## Selecting from crystals of space group R-3m by volume per atom

A volume per atom of 21.95 Å³, within 0.70 Å³, is sought among 10 crystals of space group R-3m, calculating the candidates one by one with r2SCAN+rVV10 in VASP 6.6.1. For all candidates, the mean atomic mass is known in advance:

```
candidate  mean atomic mass (u)
GeTe                     100.11
Ge                        72.63
B                         10.81
Ti3Te4                    93.43
NiCl2                     43.20
SnPbI4                   138.92
AlCuO2                    30.63
NaInS2                    50.48
GaS                       50.89
TiS2                      37.33
```

Earlier results for crystals of space group R-3m show that those with a higher mean atomic mass mostly have a larger volume per atom. The choice of candidate follows this rule. The search starts with SnPbI4, which gives 41.63 Å³. Too high. Moving to a lower mean atomic mass, the next candidate is GaS (50.89 u), which gives 21.59 Å³. The crystal sought is thus found, its value meeting the target of 21.95 Å³ within the tolerance.